# Adjusting the minimum direct gap of Sb2Te2Se (single layer) by biaxial strain in its plane

Calculations with PBE in GPAW 26.7.0 are carried out at several settings of biaxial strain in its plane in order to determine where the minimum direct gap of Sb2Te2Se (single layer) reaches 0.88 eV, within 0.01 eV. The set of admissible settings is restricted to 0, +1.2, +2.4 and +4.8 %.

An initial calculation at 0 % yields 0.92 eV. At the extreme setting used first, the computed value is too high. The remaining settings lie on a single side, and +2.4 % is taken next. It gives 0.84 eV.

On a linear estimate from the last two runs, the target lies near +1.2 %. The closest setting available is +1.2 %, and the result there is 0.88 eV. As this lies within the tolerance, the search terminates here.

The following table records every run described above, in the order of execution.

```
strain (%),minimum direct gap (eV)
0,0.92
2.4,0.84
1.2,0.88
```